Controlling the mean nearest-neighbour distance of Li2TaNbO6 (R-3) with the biaxial strain in the (0001) plane

The question is at which biaxial strain in the (0001) plane the mean nearest-neighbour distance of Li2TaNbO6 (R-3) reaches 2.019 Å, within 0.003 Å. I answered it with MACE-MPA-0 calculations in MACE 0.3.16. The set of possible settings is fixed: -1.5, 0, +1.5 and +3 %.

I started at −1.5 %, which gives 1.981 Å. So far the value is too low. The next setting follows from the fact that stretching a crystal usually moves its atoms apart, which points to +1.5 %. Its result is 2.018 Å. With this result inside the tolerance, the search is complete after two runs.